**Volume per atom of Bi2Te3 (R-3m) as a function of share of Bi replaced by Sb**

At which share of Bi replaced by Sb does the volume per atom of Bi2Te3 (R-3m) reach 31.98 Å³, within 0.10 Å³? Calculations with PET-OMat-S+D3(BJ) in UPET are used to find out. Runs can be done only at 0, 12.5, 50, 87.5 and 100 %, and at no other settings.

First up is 50 %, giving 32.97 Å³. The value is too high so far. One run is not enough to tell which direction helps, so we try 87.5 % next, which gives 32.20 Å³. Drawing a straight line through the last two results puts the target near 98 %. We run the nearest available setting, 100 %, and get 31.93 Å³. This result is within tolerance, and the search is done.